# Which of the single layers has the wanted electron affinity?

We looked for a crystal among 12 single layers whose electron affinity is 3.7 eV, with a tolerance of 0.1 eV. Each candidate was calculated in turn with PBE+D3(BJ) in the unnamed code. Here are the band gaps of all the candidates, as found in earlier calculations.

| candidate | band gap (eV) |
|---|---|
| Sb2Te3 | 0.761 |
| PbO | 2.683 |
| NiCl2 | 1.175 |
| WS2 | 1.920 |
| As2Te3 | 0.666 |
| As | 1.538 |
| Bi2Te3 | 1.067 |
| PtS2 | 1.822 |
| Cu2WS4 | 1.615 |
| MgSbSe3 | 1.045 |
| GeP | 1.653 |
| AuBr | 1.948 |

Earlier results for single layers show that those with a larger band gap mostly have a smaller electron affinity. We used this to guide which candidate to try.

First we calculated Sb2Te3: 4.1 eV. Since this is too high, the next candidate should have a larger band gap. We chose MgSbSe3 (1.045 eV) and got 4.8 eV. With MgSbSe3 the value moved the wrong way, even though the rule of thumb said otherwise. The band gap alone does not settle it, so we went on. Since the result is above the target, we pick PtS2 with its larger band gap of 1.822 eV. That gives 4.5 eV. The value is above the target, so we picked PbO, which has a larger band gap (2.683 eV). Its result is 2.0 eV. Following a straight line through the last two points, the target should be at a band gap of roughly 2.098 eV. AuBr (1.948 eV) is the closest remaining candidate, and it gives 3.4 eV. From a straight line through the last two results, the target lies at a band gap of about 1.790 eV. The nearest candidate left is WS2, with 1.920 eV, giving 3.8 eV. So this is the crystal we were looking for.